For Si2SnO6 (C2), the biaxial strain in the (001) plane is changed until the density is 3.641 g/cm³, within 0.007 g/cm³. All runs are done with SevenNet-0+D3(BJ) in SevenNet. Only the values -2.4, -1.6, -0.8 and 0 % can be sampled in the calculations.

At 0 %, the first run gives 3.551 g/cm³.

The value is too low at this point. We moved to -1.6 %, since stretching a crystal usually lowers its density. The new value is 3.639 g/cm³. This is within the tolerance of the target. The search ends here.